Target: a maximum zone-centre phonon frequency without LO shift of 362.9 cm⁻¹ ± 1.0 cm⁻¹ for AlPt (P2_13). The setting varied is pressure, and each run is a PET-OMAD-S calculation in UPET. The available settings are limited to 0, 2.5, 5 and 7.5 GPa.

The first run, at 0 GPa, gives 334.3 cm⁻¹. An undershoot at the very first run, which used the outermost setting, leaves a single direction open. Moving one step in that direction, to 5 GPa, gives 353.5 cm⁻¹. Drawing a straight line through the last two results puts the target near 7.4 GPa. At 7.5 GPa, the nearest setting available, the value is 362.6 cm⁻¹. This is within the tolerance of the target, so the search ends here.